This section looks for the thickness of a film with (100) faces at which the density of states near the Fermi level of ZrTa4C5 (C2/m) comes to 0.382 states/eV per atom (to within 0.010 states/eV per atom). The calculations use r2SCAN in the unnamed plane-wave code. The crystal structures had been relaxed beforehand with another method, PBEsol. Only the settings 4.6, 9.1, 13.7 and 18.3 Å are available for calculation.

The search starts at 4.6 Å. The result there is 0.504 states/eV per atom.
With the first setting already at the limit of the range and its result too high, every remaining candidate lies on one side. Next in line is 13.7 Å, with a result of 0.303 states/eV per atom.
Since the target falls between the values at 4.6 Å and 13.7 Å, we try 9.1 Å, which lies in between, and obtain 0.376 states/eV per atom.
This is within the tolerance of the target, and the search is complete.